The task is to find the biaxial strain in the (0001) plane at which AlH3 (R-3c) has a minimum direct gap of 3.27 eV, within 0.01 eV. The calculations use r2SCAN in VASP 6.6.1. Runs are possible only at -2.4, -1.6, -0.8 and 0 %.

A first calculation at 0 % yields 3.19 eV. At the extreme setting of the first run, the value is too low. This leaves settings on one side only. The search moves to -0.8 %. It gives 3.24 eV. The linear estimate from the last two runs is about -1.28 %. The next run uses the nearest available setting, -1.6 %, and gives 3.27 eV. This lies within the tolerance. The search ends after three runs.